At which share of In replaced by Al does the lattice parameter a of GaInAs2 (Cm) come to 20.824 Å, within 0.040 Å? We answer this with r2SCAN runs in VASP. The only settings we can calculate are 0, 33.3, 66.7 and 100 %.

The run at 66.7 % gives 21.129 Å.

Too high so far, and the direction is unclear from a single run. We add a run at 0 %: 21.671 Å.

The last step goes the wrong way. We switch to 100 %, on the other side, and get 20.841 Å.

That lies close enough to 20.824 Å, and the search ends after three runs.